The question addressed here is what biaxial strain in the (11-20) plane gives AuSn (NiAs type) a density of 10.90 g/cm³, to within 0.01 g/cm³. Each step is a calculation with PW91, carried out in VASP. The available settings are limited to -1.6, -0.8, 0, +0.8 and +1.6 %.

Run 1 is at 0 % and gives 10.95 g/cm³.

It is known that stretching a crystal usually lowers its density. As the value at this point was too high, +0.8 % was chosen next and returned 10.89 g/cm³.

This is within the tolerance of the target, so the search ends here.

An interpolation between the calculated points places exactly 10.90 g/cm³ at about +0.667 %.